# Which biaxial strain in the (0001) plane puts the mean nearest-neighbour distance of CoCuAg (P3m1) where we want it

To find the biaxial strain in the (0001) plane that brings the mean nearest-neighbour distance of CoCuAg (P3m1) to 2.5758 Å (within 0.0010 Å), I ran a series of EAM calculations with LAMMPS. For this one, runs can be done at -4.5, -3, -1.5 and 0 % and nowhere in between.

I started at 0 %, which gives 2.5838 Å. At this point the result is too high. The physics helps here: stretching a crystal usually moves its atoms apart. So -1.5 % is the sensible next step, and it returns 2.5760 Å. The result is within the tolerance around the target, which ends the search after two runs.